## Adjustment of share of Y replaced by Zr to reach the required lattice parameter a of YP (rock salt)

The objective was a lattice parameter a of 5.5705 Å (tolerance 0.0060 Å) for YP (rock salt), adjusted through the share of Y replaced by Zr. Runs were done in VASP with r2SCAN. No runs could be made outside the settings 0, 6.25, 12.5 and 25 %.

The search started at 6.25 %, which gave 5.6519 Å. The result exceeded the target, and a single run did not show which way to go. A second run at 25 % gave 5.5672 Å. This satisfied the target value, 5.5705 Å, within the tolerance. The search was stopped after two runs.